**Pressure and the band gap of ZrTiS4 (P-3m1)**

Calculations with r2SCAN+D3(BJ) in VASP 6.6.1 were used to find at which pressure the band gap of ZrTiS4 (P-3m1) came to 0.353 eV, within 0.010 eV. Runs were possible only at 0, 0.5, 1, 1.5 and 2 GPa.

The first run, at 0 GPa, gave 0.527 eV. The value from the first run, made at the edge of the available settings, was too high. This left settings on one side only. 1 GPa came next and gave 0.406 eV. A linear estimate from the last two runs put the target at about 1.44 GPa, so the next run was at 1.5 GPa, the closest setting available. It gave 0.351 eV. That value was close enough to 0.353 eV, and the search stopped there, having taken three runs.